## Progress on finding a wanted bulk modulus among crystals of space group P3m1

Among 14 crystals of space group P3m1, we look for a bulk modulus of 35 GPa within 8 GPa, running MACE-MPA-0 calculations in MACE for one candidate at a time. For each candidate, the mean nearest-neighbour distance is already known from earlier calculations:

| candidate | mean nearest-neighbour distance (Å) |
|---|---|
| Mg8Hg4TeSe4S7 | 2.5467 |
| MgCdSeS | 2.5698 |
| Mn2HgS3 | 2.4714 |
| SiGePbC | 2.1149 |
| Co3Ru2W | 2.5426 |
| HfTa2NbCo6Ge2 | 2.4977 |
| TaCoNi3Ge | 2.3927 |
| Cu3Au3Sn5Sb | 2.7130 |
| Be3HgSeS3 | 2.1912 |
| Ge3Sn7Pb2 | 2.7332 |
| BeCd3Se2S2 | 2.4542 |
| ZrHf2WN4 | 2.2376 |
| TaVMoC3 | 2.1411 |
| ZrHf2VN4 | 2.2079 |

The search relies on earlier results for crystals of space group P3m1, in which a larger mean nearest-neighbour distance mostly comes with a lower bulk modulus.

1. The search begins with BeCd3Se2S2. Its bulk modulus is 54 GPa.
2. The last value lies above the target, so the next candidate needs a larger mean nearest-neighbour distance. We choose HfTa2NbCo6Ge2 (2.4977 Å), which gives 199 GPa.
3. For HfTa2NbCo6Ge2, the value moves the wrong way despite its mean nearest-neighbour distance. So mean nearest-neighbour distance is not the only factor, and the search continues. We are above the target and move to a larger mean nearest-neighbour distance: Ge3Sn7Pb2, at 2.7332 Å, yields 34 GPa.

With this result the crystal matches 35 GPa, and the search stops after three runs.